### Biaxial strain in the (111) plane required for a given minimum direct gap of Hf3GeO8 (P-43m)

The biaxial strain in the (111) plane is sought at which Hf3GeO8 (P-43m) has a minimum direct gap of 6.268 eV, with a tolerance of 0.005 eV. Calculations with HSE06@PBE in GPAW 26.7.0 decide the question. The atomic positions and cell shapes come from an earlier relaxation with PBE. Only the settings -2, -1, 0, +1 and +2 % can be computed.

Run 1: at -2 %, result 6.314 eV. An extreme setting was used first and gave a value above the target. The search is thus confined to the settings on the opposite side, of which -1 % is taken next. It yields 6.281 eV.

The last step fell short of the target. A run further along, at 0 %, yields 6.254 eV. The search ends without a setting within the tolerance. The neighbouring settings -1 % and 0 % give results on either side of 6.268 eV. The nearest result is that of -1 %, 6.281 eV. A straight line between the two results gives the target at approximately -0.5 %.